# Searching over biaxial strain in the (11-20) plane for a target density in Y2NiRu3 (R-3m)

Our question: at what biaxial strain in the (11-20) plane does the density of Y2NiRu3 (R-3m) reach 8.849 g/cm³, within 0.010 g/cm³? We answer it with PBEsol calculations in GPAW. Our choice is limited to 0, +1, +2 and +3 %. Any other setting is outside what we can compute.

First try: 0 %. This gives 9.008 g/cm³.

Physics tells us that stretching a crystal usually lowers its density. The value is too high, so we step to +2 %. The result is 8.845 g/cm³.

This is within the tolerance, and the search ends. In total we made two runs.